For BaClF (P4/nmm), the density depends on the pressure. The aim is a density of 4.67 g/cm³, within 0.02 g/cm³. We calculate it with PBE in CP2K. Calculations are available only at the following settings: 0, 1.5, 3 and 4.5 GPa.

At 0 GPa, the starting point, the value is 4.39 g/cm³.
The current value is too low. We recall that pressure raises the density. This points to 3 GPa as the next setting, and the calculation gives 4.67 g/cm³.
This lies within the tolerance of the target, so the search ends.